This section describes how I searched for the pressure at which the volume per atom of LaMnO3 (cubic perovskite) equals 11.328 Å³ within 0.040 Å³, with calculations at the PBE level in Quantum ESPRESSO. Only 0, 3, 6, 9 and 12 GPa can be used as settings.

A first run at 0 GPa results in 11.887 Å³.

The value so far is too high. Since pressure lowers the volume per atom, I moved to 3 GPa, which gave 11.696 Å³.

Drawing a straight line through the two most recent results puts the target at roughly 8.8 GPa. The nearest setting I can use is 9 GPa. It gives 11.329 Å³.

This is within the tolerance of the target, so I stopped the search here.